## Which biaxial strain in the (10-10) plane gives GeSn2C (R3m) the volume per atom we want

The question is at which biaxial strain in the (10-10) plane the volume per atom of GeSn2C (R3m) reaches 21.43 Å³, within 0.02 Å³. I answer it with LDA calculations in SIESTA. The available runs cover -1.5, -1, -0.5 and 0 %, with nothing in between.

My first run is at 0 %. It gives 21.80 Å³. At this point the result is too high, and stretching a crystal usually gives it more volume. That points to -1 %, and the run there gives 21.54 Å³. The linear estimate from the last two runs puts the target at about -1.42 %. At -1.5 %, the closest setting I can use, the value is 21.42 Å³. This meets the target 21.43 Å³ within the tolerance, so no further runs are needed.